## Lattice parameter b of Ta2O5 (Cmmm) as a function of share of O replaced by H

At what share of O replaced by H does Ta2O5 (Cmmm) have a lattice parameter b of 12.449 Å, within 0.030 Å? Calculations with r2SCAN in VASP answer this. Of all possible settings, only 0, 5, 10 and 20 % are covered by calculations.

The first run, at 0 %, gives 13.056 Å. Too high a value at the very first setting, which lies at one end of the range, leaves settings on one side only. Of these, 10 % is tried next and gives 12.907 Å. Moving further in the same direction, to 20 %, gives 12.468 Å. Here the result is close enough to 12.449 Å to fall within the tolerance, which ends the search.